At which shear strain between [001] and [110] does the minimum direct gap of InP (zinc blende) reach 0.41 eV, within 0.02 eV? Calculations with PBEsol in the unnamed plane-wave code answer this. Runs can only be done at 0, +1.8, +3.6 and +5.4 %. Nothing in between is available.

Starting at 0 %, the calculation returns 0.57 eV. With the first run at an extreme setting giving too high a value, there was only one way to go, and +1.8 % was run next, giving 0.51 eV.

A straight line through the last two runs reaches the target at about +4.8 %. The nearest available setting is +5.4 %, which gives 0.36 eV. Joining the last two results by a straight line gives about +4.2 % for the target. At +3.6 %, the nearest setting, the result is 0.44 eV. The search ends without a setting inside the tolerance. 0.41 eV falls between the results for +3.6 % and +5.4 %. Closest: +3.6 %, with 0.44 eV. Interpolating linearly between the two gives roughly +4.3 %.